The question taken up next concerns WC (WC type): which biaxial strain in the (0001) plane gives it a basal-plane Drude plasma energy of 3.648 eV, to within 0.010 eV? It is settled by calculations with PBEsol in the unnamed code. Calculations are available at 0, +1, +2 and +3 % and at no other settings.

Starting at 0 % gives a value of 3.363 eV. Too low a value from the first run, made at the end of the available range, leaves only one direction open. The next run therefore uses +2 % and gives 3.583 eV. Fitting a straight line to the last two runs gives an estimate of about +2.6 % for the target. With +3 % as the nearest available setting, the result is 3.644 eV. Since this falls within the tolerance, the search is complete.